The density of states near the Fermi level of crystals that contain palladium and the search for a target value

This section identifies which of 14 crystals that contain palladium has a density of states near the Fermi level of 0.53 states/eV per atom, within 0.03 states/eV per atom. We calculated candidates one by one with PBEsol in CP2K. All structures were first relaxed with r2SCAN.

For each candidate, the table gives the known mean atomic mass.

| candidate | structure | mean atomic mass (u) |
|---|---|---|
| NiPd2MoGe2 | P-4m2 | 85.46 |
| LiPd2Ge | Heusler | 73.10 |
| PdAs2O6 | P-31m | 39.14 |
| NiPdSiGe | Pmn2_1 | 66.46 |
| Pd4Se | P-42_1c | 100.93 |
| Ni2Pd2SiGe3 | Pm | 72.03 |
| NiPdSi2 | Pmn2_1 | 55.32 |
| SrPdP | P6_3/mmc | 75.00 |
| Sr2AlPd2 | Fdd2 | 83.01 |
| NiPdGe | P4/nmm | 79.25 |
| PdSe | rock salt | 92.70 |
| Pd4SiGe | P-6m2 | 87.73 |
| Pd4Mo | R-3m | 104.33 |
| Hf2Al3Pd | R-3m | 90.72 |

Among crystals that contain palladium, a higher mean atomic mass mostly goes with a higher density of states near the Fermi level, according to earlier results. This trend guided the search.

1. NiPd2MoGe2 was calculated first. It gives 1.06 states/eV per atom.
2. The result exceeds the target. NiPdSi2, with its lower mean atomic mass of 55.32 u, gives 0.30 states/eV per atom.
3. The linear estimate for the mean atomic mass is 64.44 u. Among those left, NiPdSiGe is closest, at 66.46 u. Its value is 0.29 states/eV per atom.
4. The result for NiPdSiGe moved away from the target, against the rule of thumb. The mean atomic mass is not all that counts. To raise the result, we chose NiPdGe, whose mean atomic mass is higher (79.25 u). This gives 0.17 states/eV per atom.
5. With NiPdGe, the value moved away from the target. The mean atomic mass is therefore not all that matters, and we continued the search. To raise the result, we chose Sr2AlPd2, whose mean atomic mass is higher (83.01 u). This gives 0.53 states/eV per atom.

Its value matches 0.53 states/eV per atom within the tolerance, so this crystal is the one we looked for.